**Which of the crystals of space group P3m1 that contain sulfur has the formation energy we are after?**

Here the goal is a formation energy of −0.25 eV/atom, to within 0.03 eV/atom, and the candidates are 14 crystals of space group P3m1 that contain sulfur. Using MACE-MPA-0+D3(BJ) in MACE 0.3.16, we calculate them one at a time.

The volume per atom of every candidate is known from previous calculations. Here they are:

```
candidate    volume per atom (Å³)
Al8Te3Se3S2                  26.0
TiSnS4                       20.6
MgZn2S3                      20.5
Cd4Hg2SeS5                   26.2
NaLiS2                       18.5
HfSnS4                       21.9
ZrHf3Se5S3                   23.1
MgCdS2                       23.8
Sn3Se2S4                     23.5
MoSeS                        18.9
Zn2Cd4SeS5                   23.8
AlBiS3                       23.6
ZnPb2Te2S                    34.1
ZrSnS4                       22.1
```

The choice is guided by a pattern seen earlier in crystals of space group P3m1 that contain sulfur. Those whose volume per atom is larger mostly have a higher formation energy.

First up is HfSnS4, and its formation energy is −1.13 eV/atom. Since the value falls short, we look for a larger volume per atom and choose ZnPb2Te2S, with 34.1 Å³. Its result is −0.25 eV/atom. This crystal fits the target of −0.25 eV/atom, and the search ends here.